**Crystals that contain nickel: locating a crystal with a chosen maximum instantaneous d-shell moment**

Target: a maximum instantaneous d-shell moment of 1.023 μB, within 0.030 μB. Candidates: 9 crystals that contain nickel. Method: PBEsol+DMFT in w2dynamics, one candidate per run. The crystal structures were relaxed with r2SCAN beforehand. DMFT describes the paramagnet at 600 K. Earlier calculations provide the following values of maximum lasting d-shell moment.

| candidate | max. lasting moment of a d shell (μB) |
|---|---|
| Ni3Sn2Sb (P6/mmm) | 0.054 |
| NiCuPd2Sn4 (C2/m) | 0.065 |
| CoNi3Cu4 (R3m) | 1.015 |
| NiBiO3 (cubic perovskite) | 0.500 |
| Co7Ni2 (P-31m) | 0.971 |
| Sr2NiCuAs2 (P-6m2) | 0.209 |
| NiRh2 (Immm) | 0.212 |
| NiSnSb (half-Heusler) | 0.062 |
| VCrNi8 (P4/m) | 1.000 |

This trend holds for crystals that contain nickel in earlier results: a larger maximum lasting d-shell moment mostly means a larger maximum instantaneous d-shell moment. It guides the next choice.

The first candidate is NiBiO3. Its maximum instantaneous d-shell moment comes out at 1.318 μB.

Since the value is too high, we try Sr2NiCuAs2. Its maximum lasting d-shell moment of 0.209 μB is smaller. The result is 0.952 μB.

By a straight line through the last two points, the target lies near a maximum lasting d-shell moment of 0.265 μB. We take NiRh2, with 0.212 μB, and obtain 1.301 μB.

The search found no matching crystal. Judging by the results and the guiding rule, the wanted maximum lasting d-shell moment lies between 0.209 μB and 0.212 μB. The untried candidates all fall outside these limits. Of the computed crystals, Sr2NiCuAs2 came nearest, at 0.952 μB.